Finding the strain along [001] under uniaxial stress at which In4BiSb3 (P-43m) reaches a chosen volume per atom

The aim is a volume per atom of 36.19 Å³ for In4BiSb3 (P-43m), within 0.02 Å³, by changing the strain along [001] under uniaxial stress. Each setting was calculated with r2SCAN, using VASP. One thing to be aware of is that the setting cannot be varied freely. Runs are possible at 0, +0.8, +1.6 and +2.4 % and at no other values.

The first run, at 0 %, gives 36.08 Å³. The current result is too low, and stretching a crystal usually gives it more volume. Putting those two together, the next setting to try was +1.6 %. It gave 36.25 Å³. The last two points, joined by a straight line, hit the target at about +1.04 %. The nearest setting to that is +0.8 %, which comes out at 36.16 Å³. Between +0.8 % and +1.6 % there is no setting left to try, and neither result is within the tolerance of the target. The target, 36.19 Å³, lies between them. The nearest result is that of +0.8 %, 36.16 Å³, and a linear interpolation puts the crossing at about +1.07 %.